**Screening crystals that contain calcium for a target elastic constant C13**

Among 9 crystals that contain calcium, which one has an elastic constant C13 of 15 GPa? The tolerance is 3 GPa. Candidates are calculated one after another with MACE-MPA-0 in MACE 0.3.16. For each candidate, the formation energy is already available from earlier calculations. These values are collected in the following table.

| candidate | formation energy (eV/atom) |
|---|---|
| CaZn2SbAs (P3m1) | −0.540 |
| CaLi4ZnSn2 (R-3m) | −0.371 |
| SrCaZr2O6 (P4/mmm) | −3.288 |
| Ca8ZnSnO10 (R-3m) | −2.700 |
| CaAlCuSb2 (P3m1) | −0.391 |
| Ba3CaRu2S9 (P-3m1) | −1.002 |
| Ca3TaAs2C (P-6m2) | −0.318 |
| Ba2CaTa3O9 (P4/mmm) | −2.969 |
| RbCaInP2 (P-4m2) | −0.536 |

Earlier results indicate a rule for crystals that contain calcium. Those with a higher formation energy mostly show a lower elastic constant C13. The search relies on this rule.

The search begins with CaZn2SbAs, which gives an elastic constant C13 of 30 GPa. The value is above the target. The next candidate needs a higher formation energy. CaLi4ZnSn2 has −0.371 eV/atom and gives 10 GPa. The result falls short of the target. So we choose RbCaInP2, whose formation energy is lower at −0.536 eV/atom. Its result is 14 GPa. This crystal fulfils the target of 15 GPa. The search is complete.